We are given 10 sheets that contain chlorine and need one with an ionisation energy of 8.21 eV, to within 0.09 eV. Candidates are calculated one by one using r2SCAN+D3(BJ) in VASP 6.6.1. From earlier calculations we already have the band gap for every candidate:

| candidate | form | band gap (eV) |
|---|---|---|
| MgCd2Cl6 | 3 layers | 4.589 |
| AlClO | 3 layers | 6.847 |
| GaTeCl | single layer | 2.716 |
| InSb2S4Cl | 2 layers | 1.852 |
| TiCl3 | single layer | 0.621 |
| YCl3 | single layer | 5.587 |
| Mg3ICl5 | single layer | 5.861 |
| Cd3Br4Cl2 | 2 layers | 3.856 |
| CaMg2Cl6 | 2 layers | 6.032 |
| ZrNCl | single layer | 2.206 |

Here we rely on earlier results for sheets that contain chlorine, in which a larger band gap mostly goes together with a higher ionisation energy.

Starting with CaMg2Cl6, the calculation gives an ionisation energy of 8.47 eV. To bring the result down, the search picks a crystal with a smaller band gap: YCl3 (5.587 eV). It gives 8.75 eV. For YCl3, the outcome runs against the tendency, so band gap does not account for everything. The search goes on. To bring the result down, the search picks a crystal with a smaller band gap: MgCd2Cl6 (4.589 eV). It gives 8.29 eV. Here we have found the crystal in question, and no further run is needed.